Using PET-OMat-S in UPET, we calculate the transverse speed of sound of one candidate at a time, looking among 11 crystals that contain boron for one that gives 2.9 km/s within 0.1 km/s.

Here is the mean atomic mass of each candidate, known before the search begins.

| candidate | structure | mean atomic mass (u) |
|---|---|---|
| GaBP2 | P-4m2 | 35.6 |
| B2SbP | P-4m2 | 43.6 |
| Lu2Fe3NiB4C2 | C222 | 53.6 |
| In2B2AsP3 | Pm | 52.4 |
| FeCoNi6B4 | Amm2 | 42.5 |
| InB5P6 | Cm | 29.6 |
| NbMnB | P-62m | 52.9 |
| YPt4B | P6/mmm | 146.7 |
| Fe3NiB2 | Cmcm | 41.3 |
| InAg2BSe4 | I-4 | 82.2 |
| AlB3PN3 | Cm | 16.6 |

Among crystals that contain boron, earlier results show that the transverse speed of sound is mostly lower when the mean atomic mass is higher. This guides our choice of candidate. To begin, we take B2SbP, which gives 4.5 km/s. Too high. The next candidate should have a higher mean atomic mass, so we take InAg2BSe4, at 82.2 u, and get 1.8 km/s. A linear estimate from the last two results suggests a mean atomic mass of about 66.5 u. Among the crystals still left, Lu2Fe3NiB4C2 is nearest, at 53.6 u. Its result is 3.0 km/s. The search ends with Lu2Fe3NiB4C2, at 3.0 km/s. That meets the target, and it needed three runs.